A crystal with a surface energy of 1.2 J/m², within 0.1 J/m², was searched for among 9 films that contain gallium. To this end, the surface energy was computed with UPET 0.3.1, using PET-OMAD-S+D3(BJ), for one candidate at a time. Below, the mean nearest-neighbour distance known from earlier calculations is tabulated for each of the candidates.

| candidate | crystal structure | film | mean nearest-neighbour distance (Å) |
|---|---|---|---|
| ScGaN2(10-10) | R-3m | 4.5 Å | 1.9243 |
| Ga2InN3(100) | Cmc2_1 | 5.0 Å | 1.9021 |
| GaP(11-20) | wurtzite | 3.8 Å | 2.2856 |
| GaBPN(11-20) | R3m | 6.4 Å | 1.6972 |
| GaAlP2(11-20) | P3m1 | 5.7 Å | 2.3207 |
| GaInSbAs(11-20) | P3m1 | 10.7 Å | 2.5211 |
| GaAlN2(11-20) | P3m1 | 7.9 Å | 1.8565 |
| Al3Ga2As3P2(11-20) | R3m | 5.9 Å | 2.3787 |
| GaAlSb2(110) | I-42d | 13.0 Å | 2.6221 |

Candidates were selected with the help of earlier results for films that contain gallium, which show that a larger mean nearest-neighbour distance mostly coincides with a lower surface energy.

Initially, ScGaN2(10-10) was calculated, and its surface energy was found to be 2.9 J/m².

A crystal with a larger mean nearest-neighbour distance was required, since the result was too high. For GaAlSb2(110), with 2.6221 Å, the calculation yielded 0.8 J/m².

A straight line through the last two results put the target at a mean nearest-neighbour distance of about 2.4892 Å. Of the candidates left, GaInSbAs(11-20) came nearest, at 2.5211 Å, and gave 0.7 J/m².

Contrary to expectation, the value obtained for GaInSbAs(11-20) lies further from the target, showing that the mean nearest-neighbour distance alone does not govern the outcome. The search was continued. As the value was too low, GaAlP2(11-20) was taken next because of its smaller mean nearest-neighbour distance of 2.3207 Å. A value of 1.2 J/m² was obtained.

Agreement within the tolerance was thereby obtained, and the search among the crystals was ended after four runs.